# Selecting from crystals of space group Cm by maximum zone-centre phonon frequency without LO shift

Which of 10 crystals of space group Cm has a maximum zone-centre phonon frequency without LO shift of 202.49 cm⁻¹, within 20.00 cm⁻¹? We calculate the maximum zone-centre phonon frequency without LO shift one candidate at a time with r2SCAN in the unnamed plane-wave code.

For all candidates, the mean atomic mass is known in advance:

| candidate | mean atomic mass (u) |
|---|---|
| AlGaInAs3 | 73 |
| Sc2SiSnO7 | 32 |
| CaMg2ZnCd2Se6 | 71 |
| AlGaIn2As4 | 78 |
| Zn2CdTe2Se | 96 |
| ScAl2InO6 | 31 |
| AlGaInN3 | 42 |
| AlGaInP3 | 51 |
| AlGaInSb3 | 96 |
| CaMg2ZnCd2S6 | 48 |

In earlier results for crystals of space group Cm, candidates with a higher mean atomic mass were mostly those with a lower maximum zone-centre phonon frequency without LO shift. This informs which one we try next.

ScAl2InO6 comes first, and its maximum zone-centre phonon frequency without LO shift is 805.41 cm⁻¹.

The value is above the target. The next candidate should have a higher mean atomic mass. AlGaIn2As4 has 78 u, and it gives 350.31 cm⁻¹.

The result is above the target. Next is Zn2CdTe2Se, with a higher mean atomic mass of 96 u, giving 204.46 cm⁻¹.

This crystal fits the search, and no further candidates need to be checked.